# Density of states at the Fermi level among elemental crystals

Among 12 elemental crystals, one is sought whose density of states at the Fermi level equals 0.556 states/eV per atom, to within 0.030 states/eV per atom. Candidates are calculated one after another with PBE, using Quantum ESPRESSO. Previous calculations have established the volume per atom of each candidate, and these values are summarized in the table.

| candidate | volume per atom (Å³) |
|---|---|
| Ru (fcc) | 13.806 |
| Mo (hcp) | 16.121 |
| Sb (fcc) | 27.534 |
| Co (fcc) | 10.891 |
| Te (Pm-3m) | 32.738 |
| In (bcc) | 27.761 |
| Pt (fcc) | 15.615 |
| Au (fcc) | 17.911 |
| Sn (fcc) | 28.088 |
| Sb (Pm-3m) | 30.125 |
| Mo (bcc) | 15.770 |
| Ge (fcc) | 19.703 |

The choice of candidates rests on earlier findings for elemental crystals, according to which their volumes per atom and densities of states at the Fermi level mostly vary in opposite directions.

For Mo (bcc), the first candidate, the density of states at the Fermi level is found to be 0.603 states/eV per atom. Since the value exceeds the target, the search turns to a crystal with a larger volume per atom, namely Mo (hcp) (16.121 Å³). The result is 1.293 states/eV per atom. The result for Mo (hcp) moved away from the target, contrary to the rule of thumb, which shows that the volume per atom does not determine the outcome alone. The search continues nonetheless. Since the value exceeds the target, the search turns to a crystal with a larger volume per atom, namely Sb (fcc) (27.534 Å³). The result is 0.724 states/eV per atom. A straight line through the last two results places the target at a volume per atom of about 30.904 Å³. Among the remaining candidates, Sb (Pm-3m) comes nearest, with 30.125 Å³, and gives 0.492 states/eV per atom. The last two results, taken along a straight line, suggest a volume per atom near 29.410 Å³. Among those not yet calculated, Sn comes closest at 28.088 Å³. Its result is 0.563 states/eV per atom. This crystal thus satisfies the condition of the search, which ends here.